Target: a mean nearest-neighbour distance of 2.9266 Å ± 0.0040 Å for AuSn8Sb (C222). Setting varied: pressure. Method: PBE in VASP 6.6.1. Runs are available only at 0, 2, 4 and 8 GPa.

We begin at 8 GPa and obtain 2.8649 Å. The result so far is too low. Since pressure usually brings the atoms closer together, the next run uses 2 GPa, which gives 2.9278 Å.

The value falls inside the tolerance, and the search ends here. Interpolation gives about 2.11 GPa as the setting for exactly 2.9266 Å.